Tuning the density of GaInBi2O6 (P-6m2) by pressure

Calculations with PBEsol in VASP 6.6.1 were used to determine at which pressure the density of GaInBi2O6 (P-6m2) came to 8.090 g/cm³, within 0.020 g/cm³. Only the settings 0, 1.5, 3 and 6 GPa were available for the runs.

Starting at 1.5 GPa, the first result was 8.162 g/cm³. Because pressure raises the density, and the value obtained so far was too high, the appropriate next setting was 0 GPa. It gave 8.082 g/cm³.

This met the target within the tolerance, which concluded the search. Between the runs, an interpolation gave about 0.15 GPa as the setting for exactly 8.090 g/cm³.